Among 12 crystals of space group R3m, which one has a bulk modulus of 220.40 GPa, within 8.00 GPa? Calculations with SevenNet-0+D3(BJ) in SevenNet 0.13.0 check one candidate at a time.

The volume per atom of every candidate is known from earlier calculations. Here they are.

| candidate | volume per atom (Å³) |
|---|---|
| In2Sb2Te5Se | 29.8 |
| HfSi6C7 | 11.0 |
| Si6GeC7 | 10.5 |
| MnCdSe2 | 26.8 |
| ZnAlAsSe | 22.6 |
| GaInTeSe | 29.3 |
| GaAlAs2 | 22.8 |
| NaBiAsBr | 27.9 |
| AlGaIn2Sb4 | 32.0 |
| InS | 26.0 |
| In2BiSbTe6 | 31.2 |
| KNbO3 | 13.3 |

We choose by volume per atom. For crystals of space group R3m, a larger volume per atom has mostly gone with a lower bulk modulus.

InS is calculated first. Its bulk modulus is 36.06 GPa. Below the target. The next candidate, Si6GeC7, has a smaller volume per atom of 10.5 Å³. It gives 216.66 GPa. This crystal fits. The search stops here.